### Searching crystals that contain selenium for a given band gap

The question is which of 9 crystals that contain selenium has a band gap of 1.6 eV, within 0.1 eV. The band gap is calculated with PW91 in Quantum ESPRESSO 7.5, for one candidate at a time. The geometry of each crystal was relaxed beforehand, using PBEsol.

The candidates and their known values of mean atomic mass are shown below.

```
candidate    structure  mean atomic mass (u)
AlInTl2Se4       I-42m                108.31
Cd4HgTe3Se2       Imm2                119.10
CdHgSeS            R3m                106.01
MgPbSeS            R3m                 85.63
Ti2SeS           P-6m2                 51.69
AgAuSe            Cmcm                127.94
Zn8SeS7           P3m1                 51.65
Bi2SeO2         I4/mmm                105.79
MgGeSeS            R3m                 51.99
```

The choice is guided by earlier results. For crystals that contain selenium, those with a higher mean atomic mass mostly show a smaller band gap. The first candidate is CdHgSeS. Its band gap comes out as 0.0 eV. The value is too low. So the search moves to a lower mean atomic mass. The next candidate is Ti2SeS (51.69 u), which gives 0.0 eV. The result is too low. The next candidate is Zn8SeS7, with a lower mean atomic mass of 51.65 u. It gives 1.6 eV. That matches the target. No further crystal needs to be checked.